At which strain along [100] under uniaxial stress does the transverse strain of KHF2 (I4/mcm) reach 0.20 %, within 0.04 %? MACE-MPA-0 calculations in MACE 0.3.16 answer this. The answer is limited to the computed settings, which are -1.5, -0.75, +0.75 and +1.5 %.

At +0.75 %, the starting point, the result is -0.19 %. So far the value is too low. It is known that a crystal that is stretched in one direction usually shrinks across it. Accordingly -1.5 % is tried next and yields 0.40 %. A linear estimate through the last two points gives about -0.74 %, so the next run is at -0.75 %. It yields 0.20 %. This is within the tolerance of the target, and the search ends after three runs.